**Finding the biaxial strain in the (001) plane that gives Ba2SnPbO6 (P4/mmm) the wanted mean nearest-neighbour distance**

We look for the biaxial strain in the (001) plane that brings the mean nearest-neighbour distance of Ba2SnPbO6 (P4/mmm) to 2.2482 Å, to within 0.0030 Å, calculating with PBE in VASP. The settings available for the runs were -3, -1.5, 0, +1.5 and +3 %, and no others.

The first run, at +1.5 %, gives 2.2987 Å. The value so far is too high. Since stretching a crystal usually moves its atoms apart, the next setting should lie on the side that corrects this, so we try -1.5 %, which gives 2.2712 Å. Going by a straight line through the last two runs, the target lies at about -4.0 %. So the next run is at -3 %, the nearest possible setting, which gives 2.2494 Å. With this result inside the tolerance, we can stop the search.